Screening crystals that contain antimony for a target volume per atom

To find which of 11 crystals that contain antimony reaches a volume per atom of 23.31 Å³ within 0.60 Å³, candidates are calculated in turn with PBE in VASP 6.6.1. The table below gives the known mean atomic mass of every candidate.

| candidate | structure | mean atomic mass (u) |
|---|---|---|
| Al3B2Sb | P6/mmm | 37 |
| Cs2ZnSbCl6 | Fm-3m | 67 |
| KNd2Sb3 | P-4m2 | 115 |
| NiSbH | P6_3/mmc | 60 |
| GaSb2 | Amm2 | 104 |
| DyMgSb3 | Pmmm | 110 |
| CuSbSe4 | P-6m2 | 84 |
| Al2GaSb3 | I-4m2 | 81 |
| Sb6Se | Pm-3m | 116 |
| ScBSbP3 | P3m1 | 45 |
| GaSb | rock salt | 96 |

Among crystals that contain antimony, a higher mean atomic mass has mostly gone together with a larger volume per atom in earlier results, and the search uses this as a guide.

1. The search starts with GaSb. Its calculated volume per atom is 24.37 Å³.
2. To bring the value down toward the target, we move to a lower mean atomic mass with CuSbSe4, whose mean atomic mass is 84 u. Its result is 23.07 Å³.

Its result matches the target of 23.31 Å³ within the tolerance, so the search stops after two runs with this crystal.